We require a crystal, from 11 crystals that contain strontium, whose formation energy is -0.98 eV/atom (tolerance 0.09 eV/atom). Each candidate is calculated in turn with GPAW 26.7.0 at the PBE level. The table below lists the volume per atom of every candidate, as obtained in earlier calculations.

| candidate | structure | volume per atom (Å³) |
|---|---|---|
| Ba2SrHf2TiO9 | Cmmm | 14.11 |
| Sr2VO4 | I4/mmm | 13.44 |
| Sr4ZrHfTi2O12 | I4/mmm | 13.32 |
| Sr2AlCdBi4 | I-4m2 | 31.72 |
| SrCaCu2O4 | P4/mmm | 12.89 |
| Sr2TaInO6 | P4/mmm | 14.14 |
| SrCoSO2 | P4/mmm | 14.64 |
| SrTiO3 | P3m1 | 12.82 |
| Sr2NbAlO6 | P4/mmm | 12.33 |
| BaSrTiSnO6 | Pmmm | 13.41 |
| Sr2ZnP2 | Ibam | 25.41 |

Earlier results for crystals that contain strontium show that those with a larger volume per atom mostly have a higher formation energy. This guides the choice of candidates.

1. The first calculation, for Sr2VO4, yields -2.72 eV/atom.
2. The value falls short of the target. We therefore moved to Sr2ZnP2, whose volume per atom is larger at 25.41 Å³, and obtained -0.95 eV/atom.

That matches the target of -0.98 eV/atom, so this is the crystal being looked for.